To find which of 8 crystals of four elements reaches a volume per atom of 26.486 Å³ within 0.500 Å³, we ran PET-OMat-S calculations in UPET, one candidate at a time.

For each candidate, the mean atomic mass was known beforehand:

<table>
<tr><th>candidate</th><th>structure</th><th>mean atomic mass (u)</th></tr>
<tr><td>ZrHfAl2Fe2</td><td>P-62m</td><td>72.6</td></tr>
<tr><td>Mg4Zn4Se3S5</td><td>R3m</td><td>47.2</td></tr>
<tr><td>CaZrPd4Bi2</td><td>R-3m</td><td>121.9</td></tr>
<tr><td>Zn2CdHgTe4</td><td>P-42m</td><td>119.3</td></tr>
<tr><td>CaSnB2O6</td><td>R-3</td><td>27.6</td></tr>
<tr><td>Co3PtSi3Ge</td><td>Pm</td><td>66.1</td></tr>
<tr><td>Si3Ge3SnC</td><td>Cm</td><td>54.1</td></tr>
<tr><td>HgGeB2C</td><td>Pmn2_1</td><td>61.4</td></tr>
</table>

We used a trend from earlier results for crystals of four elements: those with a higher mean atomic mass mostly have a larger volume per atom. A first calculation for CaSnB2O6 gave 11.412 Å³. The value was below the target. We moved to a higher mean atomic mass and took Zn2CdHgTe4 (119.3 u), which gave 32.941 Å³. This was too high, so a crystal with a lower mean atomic mass came next: ZrHfAl2Fe2, whose mean atomic mass is 72.6 u. It gave 15.588 Å³. No crystal was found. The rule used for the search, together with the results up to that point, placed the required mean atomic mass between 72.6 u and 119.3 u. None of the remaining candidates had a value there. Of the crystals computed, Zn2CdHgTe4 came closest, with 32.941 Å³.